At which pressure does the density of MnFeNi6 (P4/mmm) come to 8.73 g/cm³, to within 0.02 g/cm³? We answer this question with SevenNet-0 calculations in SevenNet. The search is restricted to the settings at which runs can be performed, namely 0, 2.5, 5 and 10 GPa.

A first calculation at 0 GPa gives a value of 8.61 g/cm³.

As the value found so far is too low and pressure raises the density, the search continues with 2.5 GPa. The result at this setting is 8.73 g/cm³. This agrees with the target within the tolerance, and the search concludes.